The aim is to find the biaxial strain in the (0001) plane at which CrFe3O6 (R3) has a maximum atomic spin moment of 3.674 μB, to within 0.005 μB. Runs are made with PBE in GPAW 26.7.0. Only the following settings can be run: -2, -1, 0, +1 and +2 %.

A first calculation at 0 % gives 3.650 μB.

Too low. One run alone does not tell which way to move, so a second run follows at -1 %, giving 3.626 μB.

Drawing a straight line through the last two points puts the target near +1.0 %. We run at +1 %, the closest setting, and get 3.672 μB.

Since this lies within the tolerance, the setting is accepted and the search ends.